## Tuning Zn3Ni3AuPt (P-4m2) to a target strain normal to the plane by way of the biaxial strain in the (100) plane

Goal: find the biaxial strain in the (100) plane at which the strain normal to the plane of Zn3Ni3AuPt (P-4m2) reaches 2.065 %, within 0.200 %. Calculations with PET-OMat-S in UPET answer this. Runs are possible only at -1.6, -0.8, +0.8 and +1.6 %.

First run at +1.6 % gives -2.241 %.
Next run: +0.8 %, chosen because the value is too low and a crystal that is stretched in a plane usually gets thinner across it. It gives -1.101 %.
Drawing a straight line through the last two results puts the target near -1.42 %. Next run at -1.6 %, the nearest available, gives 2.171 %.
Target reached within the tolerance after three runs, so no further runs are needed.

Table of these runs, chronological:

| strain (%) | normal strain (%) |
|---|---|
| 1.6 | -2.241 |
| 0.8 | -1.101 |
| -1.6 | 2.171 |